Adjusting the biaxial strain in the (11-20) plane to reach a set mean nearest-neighbour distance in TiZnO3 (R-3)

The aim was to find the biaxial strain in the (11-20) plane for which TiZnO3 (R-3) has a mean nearest-neighbour distance of 1.911 Å, to a tolerance of 0.001 Å. Calculations were carried out with rigid-ion Morse in LAMMPS. Runs are available at -2.4, -1.2, 0, +1.2 and +2.4 % and at no other settings.

The search started at +2.4 %, where the value obtained was 1.925 Å. It is known that stretching a crystal usually moves its atoms apart. With the current value too high, the search moved to +1.2 %, where the result was 1.924 Å. The change was in the correct direction but insufficient, and we therefore proceeded to 0 %, which yielded 1.922 Å. The value moved towards the target without reaching it. A further calculation at -1.2 % returned 1.912 Å. With this value inside the tolerance, the search was concluded.